Runs with MACE-MPA-0+D3(BJ) in MACE determine the share of Se replaced by S at which Ga2Se5 (C2/m) has a Poisson's ratio of 0.2739, within 0.0010. Only the settings 0, 60, 80 and 100 % are available for this search.

Starting at 100 %, the calculation gives 0.2553.

The opening run takes the outermost setting and falls short of the target. No setting lies further out, so the next candidate is 80 %. It gives 0.2686.

The direction is right, the step too small. The next run, at 0 %, gives 0.2851.

The last two runs, joined by a straight line, point to about 54 %. The search takes 60 %, the nearest available, and obtains 0.2735.

The search stops at 60 %, which gives 0.2735 and so meets the target. It needed four runs.

The table that follows collects the runs described above in chronological order.

| share replaced (%) | Poisson's ratio |
|---|---|
| 100 | 0.2553 |
| 80 | 0.2686 |
| 0 | 0.2851 |
| 60 | 0.2735 |